**Matching a chosen effective hole mass within a set of crystals of space group I4mm**

We calculate the effective hole mass of 9 crystals of space group I4mm with PBE in VASP, one candidate at a time, until one comes within 0.06 mₑ of 1.62 mₑ.

For reference, the candidates and their minimum direct gaps from earlier calculations are:

```json
[
  {"candidate": "ScAlGaN3", "minimum direct gap (eV)": 0.9},
  {"candidate": "BePb4Se4S", "minimum direct gap (eV)": 0.7},
  {"candidate": "SrScGaO4", "minimum direct gap (eV)": 3.4},
  {"candidate": "Sc4Al2GaN7", "minimum direct gap (eV)": 0.3},
  {"candidate": "LaYZnO4", "minimum direct gap (eV)": 2.5},
  {"candidate": "Y2AlGa2N5", "minimum direct gap (eV)": 0.4},
  {"candidate": "Cs2InBiBrCl5", "minimum direct gap (eV)": 1.4},
  {"candidate": "SrYGaO4", "minimum direct gap (eV)": 4.1},
  {"candidate": "Pb5Te3SeS", "minimum direct gap (eV)": 0.5}
]
```

Among crystals of space group I4mm, a larger minimum direct gap has mostly gone with a larger effective hole mass in earlier results, and the search uses this to choose candidates.

1. First up is LaYZnO4. The calculation gives an effective hole mass of 0.71 mₑ.
2. That is too low, so we move to a crystal with a larger minimum direct gap: SrYGaO4, at 4.1 eV. It gives 1.59 mₑ.

That matches 1.62 mₑ within the tolerance, so this crystal is the one, found after two runs.